A search among films that contain lithium for a given electron affinity

We calculate the electron affinity of 15 films that contain lithium one after the other with PBE in VASP, until a value lies within 0.1 eV of 4.8 eV. The table below lists the band gap of every candidate, taken from earlier calculations.

| candidate | crystal structure | film | band gap (eV) |
|---|---|---|---|
| Li2SnN2(10-11) | P-3m1 | 7.6 Å | 1.209 |
| Li2CrO3(010) | Cc | 8.4 Å | 0.150 |
| Li2Nb2SeO5(10-11) | – | 9 Å, Se at the surface | 2.104 |
| NaLiAl2S4(11-20) | P3m1 | 7.7 Å | 2.432 |
| Li2O(111) | antifluorite | 16.0 Å | 2.963 |
| LiCl(001) | rock salt | 7.7 Å | 5.758 |
| LiBiI4(110) | Imma | 12.5 Å | 1.937 |
| LiZnN(110) | half-Heusler | 8.7 Å | 0.554 |
| LiAgF2(100) | Pmn2_1 | 9.4 Å | 1.190 |
| LiGaS2(110) | I-42d | 10.0 Å | 2.733 |
| Li6TeO6(10-11) | R-3 | 15.0 Å | 2.713 |
| Li2WGeO6(11-20) | R-3 | 10.1 Å | 2.148 |
| LiBeAs(100) | P4/nmm | 7.5 Å | 1.292 |
| Li4BrCl3(11-20) | R-3m | 5.6 Å | 4.239 |
| LiInTe2(110) | I-42d | 6.9 Å | 1.660 |

The search draws on a trend seen earlier for films that contain lithium: a larger band gap mostly comes with a smaller electron affinity.

We start with LiBiI4(110): 4.3 eV. Too low. Next is LiBeAs(100), whose band gap is smaller at 1.292 eV. Result: 2.8 eV. Contrary to the rule of thumb, LiBeAs(100) lies further from the target than the previous candidate. The band gap evidently does not decide the outcome alone, and the search goes on. To bring the value up, Li2CrO3(010) is chosen for its smaller band gap of 0.150 eV. It yields 4.8 eV. The search therefore ends: this is the crystal sought.